### A search over the biaxial strain in the (0001) plane for the volume per atom of Mg2ZnO3 (P-3m1)

This section determines the biaxial strain in the (0001) plane for which Mg2ZnO3 (P-3m1) attains a volume per atom of 9.104 Å³, to within 0.030 Å³, using rigid-ion Morse calculations in LAMMPS 22 Jul 2025. Only the settings -2, -1, 0, +1 and +2 % are available for the runs.

At 0 %, the first run gives a value of 9.366 Å³.

Stretching a crystal usually gives it more volume, as is known from physics. With the current value too high, this fixes the side on which the next setting lies, and -1 % was therefore run. Its result was 9.237 Å³.

By a linear estimate from the two most recent runs, the target lies at about -2.0 %. The calculation at the nearest available setting, -2 %, gives 9.108 Å³.

The result of 9.108 Å³ at -2 % is within the tolerance, and -2 % is taken as the answer. In all, three runs were needed.